I want the share of S replaced by Se at which GaAg2BS4 (I-4) has a mean nearest-neighbour distance of 2.192 Å, to within 0.005 Å. To find it, I run HSE06 calculations in the unnamed code. I can only carry out calculations at 0, 25, 50, 75 and 100 % and at no other setting.

A first run at 50 % yields 2.180 Å.

The value is below the target. To learn which direction raises it, I run a second point at 0 % and get 2.139 Å.

The straight line through the last two runs crosses the target at about 65 %. I therefore calculate at 75 %, the nearest setting, which yields 2.192 Å.

The result lies within the tolerance, and I end the search.